We want the biaxial strain in the (001) plane at which the volume per atom of Cd3Te2S (Cm) reaches 29.785 Å³, within 0.090 Å³, and we find it with Stillinger-Weber calculations in LAMMPS. Here the calculations cover -2.4, -1.2, 0, +1.2 and +2.4 % and no other settings.

The first run, at +1.2 %, gives 31.174 Å³. Right now we are too high. Here the physics helps: stretching a crystal usually gives it more volume. That points us to −1.2 %, which gives 30.236 Å³.

A straight line through the last two runs hits the target at about −2.4 %. The nearest setting we can use is −2.4 %, and it gives 29.773 Å³. That falls inside the tolerance around the target, and we are done after three runs.